Search for a specified band gap in crystals that contain bromine

Which of 12 crystals that contain bromine has a band gap of 3.070 eV, within 0.200 eV? We answer this by calculating the band gap of one candidate after another with r2SCAN+D3(BJ) in GPAW.

Earlier calculations provide the formation energy of each candidate, listed as follows.

| candidate | structure | formation energy (eV/atom) |
|---|---|---|
| Rb2SeBr3Cl3 | R-3m | -1.320 |
| ZrBr4 | P2/c | -1.836 |
| CdBr2 | R-3m | -1.240 |
| Be4IBr6Cl | Pm | -1.303 |
| Mg2BrCl3 | P3m1 | -2.139 |
| BeBr2 | Ibam | -1.322 |
| SnPBr | P3m1 | -0.295 |
| ZrHfBr8 | P2 | -1.829 |
| Mg2AsBr | R3m | -0.932 |
| Be2BrCl3 | Cm | -1.566 |
| K2CdBr2F2 | P4/mmm | -2.276 |
| Au2BrCl | P4/mmm | 0.195 |

The choice of candidates follows a trend from earlier results for crystals that contain bromine: a higher formation energy mostly comes with a smaller band gap.

We start with Au2BrCl, which gives 0.000 eV. This is below the target, so a crystal with a lower formation energy is next: Mg2AsBr, with -0.932 eV/atom. It gives 0.547 eV. Since the result falls short of the target, the next candidate has a lower formation energy. This is ZrHfBr8 (-1.829 eV/atom), which gives 3.156 eV. This crystal meets the target, and no further candidates are examined.